Target density for Zn5SeS4 (R3m) through adjustment of the strain along [0001] under uniaxial stress

We want to find the strain along [0001] under uniaxial stress at which Zn5SeS4 (R3m) has a density of 4.510 g/cm³, give or take 0.004 g/cm³. The runs use PBEsol in VASP 6.6.1. The choice is limited to -2, -1, 0, +1 and +2 %. Runs at other settings are not possible.

At −1 %, the first calculation gives 4.490 g/cm³. The result so far is too low, and stretching a crystal usually lowers its density. On that basis the search continues with −2 %, which returns 4.512 g/cm³. With this result inside the tolerance, the search is complete. It took two runs in total.